The task: find one of 9 point defects in crystals that contain indium whose maximum gap near the Fermi level is 0.409 eV, within 0.080 eV. We calculate candidates one by one with r2SCAN in VASP. Here is the distance to the site's neighbours of each candidate, as known from earlier calculations.

| candidate | crystal structure | defect | mean distance to neighbours (Å) |
|---|---|---|---|
| ScIn5N6 | R3 | C-doped, cell of 24 atoms | 2.20 |
| In4As3P | R3m | Se-doped, cell of 32 atoms | 2.75 |
| ScAl2InS6 | R3 | 12.5% Hg | 2.67 |
| ScAlIn2O6 | R3 | Ge-doped, cell of 40 atoms | 1.94 |
| AlInCu2O4 | C2/m | 12.5% Cl | 2.54 |
| Sc3AlInN5 | Cm | Ti-doped, cell of 30 atoms | 2.17 |
| Al3Ga2InN6 | Cm | O-doped, cell of 36 atoms | 2.05 |
| AlIn2As3 | P3m1 | Se-doped, cell of 48 atoms | 2.74 |
| Al3Ga2InSb6 | P3m1 | Mg-doped, cell of 36 atoms | 2.78 |

Earlier results for point defects in crystals that contain indium show that those with a larger distance to the site's neighbours mostly have a smaller maximum gap near the Fermi level. We use this to guide the choice.

We start with O-doped Al3Ga2InN6. The result is 2.223 eV. The result lies above the target. The next candidate needs a larger distance to the site's neighbours. We take ScAl2InS6 with 12.5% Hg (2.67 Å) and get 1.991 eV. This is too high. So we pick a crystal with a larger distance to the site's neighbours: Mg-doped Al3Ga2InSb6, with 2.78 Å. It gives 0.412 eV. So this crystal is the one we want. The search ends.